To find the share of N replaced by C at which TiNbN2 (P4/mmm) has a density of states near the Fermi level of 0.464 states/eV per atom (within 0.007 states/eV per atom), I ran PBEsol calculations in GPAW. Calculations can only be done at 0, 25, 50, 75 and 100 %.

At 25 %, the first calculation gives 0.418 states/eV per atom.

That is too low, and one run does not show which way to go, so the second run is at 0 %. It gives 0.459 states/eV per atom.

That result is within the tolerance of the target, which ends the search.